# Searching crystals that contain titanium for a target elastic constant C11

One candidate at a time, calculations with PBEsol in the unnamed plane-wave code determine the elastic constant C11 until one of 9 crystals that contain titanium gives 107.7 GPa within 8.0 GPa. Each candidate already has a calculated volume per atom from earlier work, listed here:

| candidate | volume per atom (Å³) |
|---|---|
| TiZn2PbO6 (R3) | 11.19 |
| HfTiO4 (P6_3) | 26.89 |
| TiWSi2Ge2 (P4mm) | 14.38 |
| TiCo6W (P-6m2) | 11.06 |
| Ti5AlSb2 (I4/mcm) | 17.36 |
| Ti3Co4Ag (R-3m) | 12.61 |
| Ti3Ta3Al2C4 (P-3m1) | 12.72 |
| Ti3AlN2 (P6_3/mmc) | 11.67 |
| HfTi3Ge2 (I4mm) | 16.52 |

Earlier results for crystals that contain titanium show that those with a larger volume per atom mostly have a lower elastic constant C11. This guides the choice of candidates. The first result, for Ti5AlSb2, is 245.9 GPa. Since the value lies above the target, the search picks HfTiO4, whose volume per atom of 26.89 Å³ is larger. It gives 109.2 GPa. The crystal therefore fits the target, which ends the search.